Target: a density of 10.736 g/cm³ for CoRh (P3m1), within 0.040 g/cm³. Setting varied: biaxial strain in the (0001) plane. Method: PBEsol in VASP 6.6.1. Only the settings -2.4, -1.2, 0, +1.2 and +2.4 % can be used here, so any value in between has to be judged from these runs.

Run 1 is at -1.2 % and yields 11.258 g/cm³.

At this point the result is too high. It is known that stretching a crystal usually lowers its density. Following that, the next run uses 0 %, and the value there is 11.074 g/cm³.

From a linear estimate through the last two points, the target should be reached at roughly +2.2 %. Running at the nearest setting, +2.4 %, gives 10.725 g/cm³.

That meets the target within the tolerance, which ends the search after three runs.